Among 11 films that contain gallium, we look for one whose surface energy is 0.94 J/m², allowing 0.02 J/m². Each candidate's surface energy is calculated in turn using r2SCAN in VASP 6.6.1. The following table gives the mean nearest-neighbour distance of every candidate, as found in earlier calculations.

\begin{tabular}{lrrr}
\hline
candidate & crystal structure & film & mean nearest-neighbour distance (Å) \\
\hline
GaP(0001) & R-3m & 6.4 Å & 2.240 \\
GaHgSbTe(11-20) & R3m & 6.6 Å & 2.661 \\
Ga3InAs2P2(010) & Cm & 6.0 Å & 2.386 \\
GaAs(001) & Pa-3 & 7.1 Å & 2.424 \\
GaInSbP(11-20) & P3m1 & 6.3 Å & 2.494 \\
InGaZnO4(11-20) & R3m & 8.3 Å & 1.946 \\
Al2GaAsP2(010) & Imm2 & 7.8 Å & 2.350 \\
Al3GaBiAs3(11-20) & R3m & 6.2 Å & 2.481 \\
Al3Ga2Sb5(11-20) & R3m & 8.7 Å & 2.654 \\
Ga2O3(100) & C2/m & 11.9 Å & 1.868 \\
GaSb(110) & zinc blende & 8.8 Å & 2.643 \\
\hline
\end{tabular}

For films that contain gallium, earlier results indicate that the mean nearest-neighbour distance and the surface energy mostly move in opposite directions, with a larger mean nearest-neighbour distance going with a lower surface energy. We let this guide the search. For the first candidate, GaSb(110), the calculation gives 0.56 J/m². The result is too low, so we pick Al2GaAsP2(010), which has a smaller mean nearest-neighbour distance of 2.350 Å. Its calculation gives 0.93 J/m². This is the crystal we were looking for, so the search ends here after two runs.